Tuning the in-plane stress of KNbO3 (R3m) by biaxial strain in the (0001) plane

The question was at which biaxial strain in the (0001) plane the in-plane stress of KNbO3 (R3m) reaches -5.6 GPa, within 0.5 GPa. We answered it with LAK calculations in VASP 6.6.1. The possible settings were -2, -1, +1 and +2 %, and runs were restricted to these.

At +1 %, the first calculation gave 2.6 GPa. Because more stretching needs more tensile stress and the last result was too high, the next setting followed directly: -1 %. Its run gave -2.9 GPa. The last two runs, joined by a straight line, pointed to about -2.0 %. The next run was at -2 %, the nearest available setting, and gave -5.9 GPa. The value was within the tolerance, so we stopped after three runs.